This search asks which biaxial strain in the (001) plane gives AlP (zinc blende) a mean nearest-neighbour distance of 2.3565 Å, with a tolerance of 0.0010 Å. The answer comes from a series of calculations with PBEsol+D3(BJ) in VASP. Only -1.6, -0.8, 0, +0.8 and +1.6 % are available as settings for the runs, and any answer must be chosen from among them.

A first run at 0 % gives us 2.3504 Å. Because the current value is too low, we need to push it the other way. Here a basic physical fact helps: stretching a crystal usually moves its atoms apart. Following it, we choose +1.6 % and obtain 2.3618 Å.

Using a straight line through the last two points, we estimate that the target lies at about +0.86 %. The run at +0.8 %, the nearest available setting, yields 2.3561 Å. This is close enough to 2.3565 Å to count as a match, so no further runs are needed. In total we made three runs.